**Searching crystals that contain gallium for a given density of states at the Fermi level**

Question: which of 11 crystals that contain gallium has a density of states at the Fermi level of 0.091 states/eV per atom, within 0.020 states/eV per atom? The density of states at the Fermi level is calculated with PBEsol in Quantum ESPRESSO, one candidate at a time.

Below is the mean nearest-neighbour distance for each candidate, taken from earlier calculations.

| candidate | structure | mean nearest-neighbour distance (Å) |
|---|---|---|
| Ga3As2N | P3m1 | 2.2020 |
| SrGa2 | P6/mmm | 2.7883 |
| GaAs | NiAs type | 2.6662 |
| La2TiGaO6 | P4/mmm | 2.0968 |
| GaInAsN | I2_12_12_1 | 2.1601 |
| CaGa2 | R-3m | 2.7790 |
| AlGaSbN | Pmm2 | 2.1336 |
| CaGa2 | P6/mmm | 2.7275 |
| GaInSb2 | R3m | 2.6943 |
| LaGa2 | P6/mmm | 2.7431 |
| Ga2SbP | R3m | 2.4309 |

Earlier results for crystals that contain gallium show a trend. Those with a larger mean nearest-neighbour distance mostly have a higher density of states at the Fermi level. This guides the choice.

CaGa2 (P6/mmm) is calculated first. It gives 0.423 states/eV per atom.

The result is above the target. So the next pick is Ga3As2N, with a smaller mean nearest-neighbour distance of 2.2020 Å. It gives 0.120 states/eV per atom.

By a linear estimate the target lies at a mean nearest-neighbour distance near 2.1517 Å. Among those left, GaInAsN is closest (2.1601 Å). Its result: 0.011 states/eV per atom.

Summary of the search. Expected range of the mean nearest-neighbour distance: 2.1601 Å to 2.2020 Å. Untried candidates in that range: none. Closest result: Ga3As2N, with 0.120 states/eV per atom. The search ends without finding the wanted crystal.